Search over biaxial strain in the (001) plane for a target mean nearest-neighbour distance in Ba2ZrPbO6 (P4/mmm)

The biaxial strain in the (001) plane is sought at which Ba2ZrPbO6 (P4/mmm) has a mean nearest-neighbour distance of 2.321 Å (tolerance 0.002 Å). Runs are done with SevenNet-l3i5 in SevenNet. No settings other than -1.2, 0, +1.2 and +2.4 % can be run.

Run 1 at 0 %: 2.310 Å. The result so far is too low, and stretching a crystal usually moves its atoms apart. On that basis the search continues with +1.2 %, which returns 2.320 Å. The search ends here, since the result is close enough to the target. Total: two runs.